For TaNb3As2P2 (Pmm2), the volume per atom should come to 16.408 Å³, within 0.040 Å³, and the task is to find the biaxial strain in the (001) plane that does this. Calculations are made with r2SCAN in VASP 6.6.1. Runs are possible only at the following settings: -3.6, -2.4, -1.2 and 0 %.

I start at 0 %, which gives 16.704 Å³. The value so far is too high. Since stretching a crystal usually gives it more volume, the next run moves to -2.4 %, which gives 16.291 Å³. A straight line through the last two runs reaches the target at about -1.7 %. The nearest available setting is -1.2 %, which gives 16.492 Å³. The search ends without a match. The target of 16.408 Å³ lies between the results of -2.4 % and -1.2 %, which are neighbours among the available settings, yet both fall outside the tolerance. -1.2 % comes closest, at 16.492 Å³. Interpolating linearly between the two gives about -1.7 % for the target.

For reference, here are all of these runs in the order they were carried out.

```json
[
  {"strain (%)": 0, "volume per atom (Å³)": 16.704},
  {"strain (%)": -2.4, "volume per atom (Å³)": 16.291},
  {"strain (%)": -1.2, "volume per atom (Å³)": 16.492}
]
```